Searching crystals that contain antimony for a given mean nearest-neighbour distance

Here the goal is a mean nearest-neighbour distance of 2.969 Å, to within 0.010 Å, among 10 crystals that contain antimony. I did the calculations one by one with vdW-DF-cx in SIESTA. The mean atomic mass is already known for every candidate, as listed below.

| candidate | structure | mean atomic mass (u) |
|---|---|---|
| ScGeSbSe4 | R3m | 79.32 |
| Rh2Sb | antifluorite | 109.19 |
| ZnCdSb4 | F222 | 110.81 |
| In2SbAs | P4/mmm | 106.58 |
| GaAlSb2 | Cm | 85.06 |
| GaInSb2 | P3m1 | 107.02 |
| In2SbP | P-4m2 | 95.59 |
| SrCuSb | P6_3/mmc | 90.98 |
| Al2GaSbAs2 | P3m1 | 65.88 |
| BiSbTe3 | P2/m | 142.71 |

For crystals that contain antimony, earlier results show that those with a higher mean atomic mass mostly have a larger mean nearest-neighbour distance, so I used that to guide the choice.

For ScGeSbSe4, my first candidate, the mean nearest-neighbour distance is 2.714 Å. The value is too low, so ZnCdSb4 is tried next for its higher mean atomic mass of 110.81 u. It gives 2.784 Å. That is too low. The next candidate has a higher mean atomic mass. It is BiSbTe3, at 142.71 u, and it gives 3.072 Å. So the search ends without a result this time. Given what I've computed and the rule I followed, a mean atomic mass between 110.81 u and 142.71 u is what I'd need, but there's no untried candidate left in that range. The value that came closest was that of BiSbTe3, 3.072 Å, and that was after three runs.